At which biaxial strain in the (0001) plane does the volume per atom of HfNb2VC4 (R3m) reach 10.908 Å³, within 0.010 Å³? Calculations with rev-vdW-DF2 in CP2K answer this. Each run must use one of the following settings: -1, -0.5, 0, +0.5 and +1 %.

At -1 %, the first calculation gives 10.838 Å³. It is known that stretching a crystal usually gives it more volume. As the value so far is too low, 0 % is chosen next and yields 10.984 Å³. From a straight line through the last two results, the target lies near -0.52 %. At -0.5 %, the closest available setting, the result is 10.911 Å³. This is within the tolerance, so the search ends.